**Finding a crystal with a given density among crystals of four elements**

Our task is to find a crystal. It should have a density of 5.692 g/cm³, within 0.300 g/cm³. The candidates are 12 crystals of four elements, and we calculate them one by one with PBE in VASP 6.6.1.

The table below lists the mean atomic mass of every candidate. These values are already known.

```
candidate    structure  mean atomic mass (u)
MgNiPd2O4         C2/m                 44.98
ZnBe2Al2Cu          Pm                 33.49
TaRe2Mo2P5        Amm2                 90.01
LaNdCuO4          I4mm                 58.67
Li2CdSiSe4         I-4                 58.78
PdPtRu2Si2       P-6m2                 93.30
Zr2Hf3CN4          R3m                 78.60
HfCdCu2O4        P-3m1                 60.25
NiPdRh4S8        F-43m                 59.52
Cd5Hg5Se8S2         Cm                113.04
HfTa3As2C2        P3m1                111.90
Ti3Al2Mo3C4      P-3m1                 44.45
```

Earlier work on crystals of four elements gives us a hint. If the mean atomic mass is higher, the density is mostly higher as well. We follow this hint when choosing. We start with TaRe2Mo2P5. The calculation gives 10.173 g/cm³. The result is above what we want. We turn to MgNiPd2O4, which has a lower mean atomic mass of 44.98 u. Its calculation gives 6.617 g/cm³. The target is lower than this. We move to a crystal with a lower mean atomic mass. That is ZnBe2Al2Cu, at 33.49 u. The result is 4.067 g/cm³. A linear estimate from the last two results places the target near a mean atomic mass of 40.81 u. The closest remaining candidate is Ti3Al2Mo3C4, at 44.45 u, giving 5.952 g/cm³. This is the crystal we were looking for. The search stops here.